# Finding the thickness of a film with (110) faces at which CdS (zinc blende) reaches the wanted electron affinity

The question here is at which thickness of a film with (110) faces the electron affinity of CdS (zinc blende) reaches 4.31 eV, within 0.03 eV. I answered it with LDA calculations in SIESTA 5.4.2. Keep in mind that we can run it at 6.2, 10.3, 14.4 and 18.5 Å, and at no other setting.

Starting at 18.5 Å, the result was 4.58 eV.

Next comes 10.3 Å, with a result of 4.32 eV. The reason for this choice is that the first run, at an end of the available settings, gave a value that was too high, which leaves only one side open. That meets the target within the tolerance, so there was no need to go further. In all, the search used two runs.